Target: an in-plane stress of -2.11 GPa for Li3Ag3Sn2 (Pmm2), to within 0.20 GPa, by varying the biaxial strain in the (001) plane. Calculations were done with r2SCAN in the unnamed plane-wave code. We can carry out calculations at -2, -1, +1 and +2 %, and at no other settings.

A first calculation at +1 % yields 0.90 GPa.
So far the result is too high, and more stretching needs more tensile stress. That points to -2 %, which gives -2.03 GPa.
That falls within the tolerance, which ends the search after two runs.